We search 12 crystals of space group Pm that contain oxygen for a band gap of 1.899 eV, within 0.100 eV, running PBEsol in the unnamed plane-wave code for one candidate at a time.

We start from the formation energy of each candidate, known from earlier calculations:

```
candidate   formation energy (eV/atom)
TaNbV2O10                        -2.53
BaCaTi2O6                        -3.20
MgZnBi4O12                       -1.03
HfSiSn2O8                        -2.34
Bi4IBr3O4                        -1.12
ZrTi2Pb3O9                       -2.42
BaCaSn2O6                        -2.24
BaCaHf2O6                        -3.36
ZrHf2TiO8                        -3.39
Zn3CoO4                          -1.23
BaCaZr2O6                        -3.31
ZnCd3Sn2O8                       -1.40
```

For crystals of space group Pm that contain oxygen, earlier results show that the band gap is mostly smaller where the formation energy is higher. We let this guide the search.

The calculation for ZrTi2Pb3O9, our first candidate, gives a band gap of 2.030 eV. The last value is too high. A higher formation energy points to HfSiSn2O8, at -2.34 eV/atom, which gives 1.915 eV. That matches the target within the tolerance. This crystal is the one we were looking for.